The question was which of these 10 crystals that contain tellurium has an effective electron mass of 0.21 mₑ, give or take 0.01 mₑ. I ran the candidates one by one with TASK in GPAW 26.7.0. I didn't relax the structures with the method used here. They had been relaxed with r2SCAN beforehand. Here is the minimum direct gap of each candidate from earlier calculations.

```
candidate       structure  minimum direct gap (eV)
K2Te         antifluorite                     4.75
Ca3Te2Se            P-6m2                     3.80
Zn3TeS2             I-4m2                     2.59
Ge4Sn3Te6Se            Cm                     0.59
Zn2CdTeSe2           P3m1                     1.13
CsBiTe2              R-3m                     2.15
NaGa2CuTe4          I-42m                     0.60
HfRuTe       half-Heusler                     0.86
Cd4TeSe2S              Cm                     1.76
ZrRuTe       half-Heusler                     1.87
```

I chose by minimum direct gap. In earlier results for crystals that contain tellurium, crystals with a larger minimum direct gap mostly have a larger effective electron mass.

First up was K2Te. The result was 0.39 mₑ.

The value was too high, so the next candidate needed a smaller minimum direct gap. Zn3TeS2 has 2.59 eV. Its result was 0.22 mₑ.

That matches 0.21 mₑ within the tolerance. This is the one. It took two runs.